Target effective electron mass for BaSrTi2O6 (Amm2): scan of pressure

Sought: the pressure at which BaSrTi2O6 (Amm2) has an effective electron mass of 0.567 mₑ, within 0.008 mₑ. Calculations with PBEsol in VASP 6.6.1. The available settings are limited to 0, 2, 4, 6 and 8 GPa.

Run 1 at 0 GPa: 0.619 mₑ. The first run used the extreme setting, and its value was too high, so only settings on one side remain. Next is 4 GPa, giving 0.580 mₑ. By a straight line through the last two runs, the target lies at about 5.3 GPa. Run at 6 GPa, the nearest available: 0.542 mₑ. The available settings cannot reach 0.567 mₑ within tolerance. It falls between the results for the neighbours 4 GPa and 6 GPa, of which 4 GPa is nearer at 0.580 mₑ. Linear interpolation suggests a setting of about 4.7 GPa.